The biaxial strain in the (001) plane at which WMoO6 (Fm-3m) reaches a chosen volume per atom

The aim of this search is to find the biaxial strain in the (001) plane at which the volume per atom of WMoO6 (Fm-3m) reaches 13.31 Å³, within 0.06 Å³. The question is answered with PBE calculations in CP2K 2026.2. Runs can be carried out only at -2.4, -1.2, 0, +1.2 and +2.4 %, so the answer has to be found among these settings.

Starting at 0 %, the calculation returns 13.93 Å³. So far the value is too high. Since stretching a crystal usually gives it more volume, the next setting should lie on the side that corrects this, and -1.2 % was chosen. It gave 13.65 Å³. A straight line through the last two results reaches the target at about -2.7 %. The nearest available setting is -2.4 %, which gives 13.34 Å³. This is within the tolerance, and the search ends here after three runs.